This part of the report searches 14 crystals of space group I-4m2 for one with a minimum direct gap of 0.82 eV, within 0.10 eV, and the minimum direct gap of each candidate is calculated in turn with PBE in GPAW 26.7.0.

Earlier calculations provide the volume per atom of all the candidates, and these values are collected in the following table.

<table>
<tr><th>candidate</th><th>volume per atom (Å³)</th></tr>
<tr><td>AlB2N3</td><td>7.41</td></tr>
<tr><td>AlTlH4</td><td>15.38</td></tr>
<tr><td>AlIn2P3</td><td>24.33</td></tr>
<tr><td>Al3Sb2As</td><td>27.80</td></tr>
<tr><td>MgHg2Te3</td><td>35.93</td></tr>
<tr><td>CsRbSnBr2Cl4</td><td>34.62</td></tr>
<tr><td>Al2BSbAs2</td><td>22.11</td></tr>
<tr><td>Al2GaAsP2</td><td>21.91</td></tr>
<tr><td>Si5Ge</td><td>21.02</td></tr>
<tr><td>Zn2CdS3</td><td>21.93</td></tr>
<tr><td>ZrHfSi2O8</td><td>11.17</td></tr>
<tr><td>TiSnS4</td><td>24.44</td></tr>
<tr><td>HfTiO4</td><td>13.05</td></tr>
<tr><td>Al2BAsP2</td><td>18.43</td></tr>
</table>

Since earlier results for crystals of space group I-4m2 show that a larger volume per atom generally comes with a smaller minimum direct gap, this was used as a guide in the search. The first candidate is AlIn2P3, whose minimum direct gap comes out as 1.17 eV. The result is too high, which points to a larger volume per atom. The next candidate is therefore Al3Sb2As, with a volume per atom of 27.80 Å³, and it gives 0.91 eV. This meets the target of 0.82 eV within the tolerance, so the search ends with this crystal after two runs.